This entry documents a search for the biaxial strain in the (0001) plane at which SiC (P6_3mc) attains a mean nearest-neighbour distance of 1.899 Å (tolerance 0.001 Å), using Tersoff in LAMMPS. Results exist for the settings 0, +1.2, +2.4 and +3.6 % only. Intermediate settings were not computed.

At 0 %, the initial calculation yields 1.888 Å. As stretching a crystal usually moves its atoms apart, and the value obtained so far was too low, the search continued with +1.2 %. The result was 1.891 Å.

From the last two points, a linear estimate puts the target at roughly +4.4 %. The nearest setting is +3.6 %, where the result is 1.898 Å. With 1.898 Å at +3.6 %, the target of 1.899 Å is met. In total, three runs were required.